Selection among crystals of space group Pc by minimum direct gap

Candidates are calculated one after another until one has a minimum direct gap of 0.96 eV, within 0.10 eV. The pool holds 10 crystals of space group Pc. The method is PBEsol in VASP. Earlier calculations provide the volume per atom for all candidates. The table gives them.

```
candidate  volume per atom (Å³)
Zn2SiGeP4                 19.23
HfGeO4                    10.35
Mg2SiGeN4                 11.20
PdPtBr4                   26.70
BeAg2SiO4                 11.08
PdPtCl4                   23.87
PdPtI4                    31.24
ZrGeO4                    10.54
Mg2GeSnN4                 12.84
CaZrCu2S4                 17.18
```

Earlier results for crystals of space group Pc show a trend. Those with a larger volume per atom mostly have a smaller minimum direct gap. This guides the choice of candidate.

The search starts with BeAg2SiO4. The result is 1.14 eV. This is above the target. The next candidate should have a larger volume per atom. The choice is Mg2GeSnN4 (12.84 Å³), which gives 1.80 eV. The calculation for Mg2GeSnN4 did not bring the target closer. Clearly the volume per atom does not decide alone. The search continues. To bring the result down, we pick a crystal with a larger volume per atom, namely CaZrCu2S4 at 17.18 Å³. The calculation gives 1.01 eV. With this result the search is complete after three runs. This crystal is the answer.